The aim here is to find the share of Sb replaced by As at which AlGa4Sb5 (Imm2) has a mean nearest-neighbour distance of 2.472 Å, within 0.007 Å. The mean nearest-neighbour distance was calculated with r2SCAN in GPAW. Runs could be performed only at 0, 40, 60, 80 and 100 %.

We started at 40 %, which gives 2.526 Å.

This is too high, and a single run does not show in which direction to move, so a second run was made at 60 %. It gives 2.500 Å.

A straight line through the last two runs reaches the target at about 82 %. The nearest available setting is 80 %, which gives 2.476 Å.

This is within the tolerance of the target, and the search ends here.